Goal: find the biaxial strain in the (001) plane at which ZnS (zinc blende) has a band gap of 3.246 eV within 0.008 eV, using G0W0@PBE calculations in VASP 6.6.1. Structures used here were relaxed beforehand with PBEsol. At settings other than -0.8, 0, +0.8 and +1.6 %, no runs can be done.

Starting at +0.8 % yields 3.313 eV. That is too high, and one run does not show which way to go, so a second run follows at +1.6 %. It gives 3.242 eV. The target of 3.246 eV is met within the tolerance, and the search is complete after two runs.